Using Quantum ESPRESSO 7.5 and PBEsol, we search for the pressure at which Na2Te (antifluorite) reaches a lattice parameter a of 6.81 Å within 0.02 Å. Calculations are available only at the following settings: 0, 2, 4 and 6 GPa.

Starting at 0 GPa, the calculation yields 7.25 Å.

So far the result is too high. We know that pressure usually shortens the lattice parameters. Following that, the next run uses 2 GPa and yields 7.06 Å.

From a linear estimate based on the last two results, the target lies near 4.6 GPa. At 4 GPa, the closest setting, the result is 6.91 Å.

A straight line through the last two runs reaches the target at about 5.3 GPa. The nearest available setting is 6 GPa, which gives 6.80 Å.

Here the result meets the target within the tolerance, and the search is complete after four runs.